**Determination of the share of Ge replaced by Sn yielding a specified density for GeS2 (P4_2/nmc)**

Calculations with PBE+D3(BJ) in the unnamed code were used to find the share of Ge replaced by Sn at which GeS2 (P4_2/nmc) attains a density of 3.730 g/cm³, within 0.030 g/cm³. Results can be obtained at 0, 25, 50, 75 and 100 %, and at no other settings.

The calculation at 75 %, the first of the series, gave 3.853 g/cm³.

As the value was too high and the direction of change was not yet known, a second run was made at 100 %. It gave 3.979 g/cm³.

A straight line through the last two runs reaches the target at about 51 %. The nearest available setting, 50 %, gave 3.716 g/cm³.

This lies within the tolerance, and the search was ended after three runs.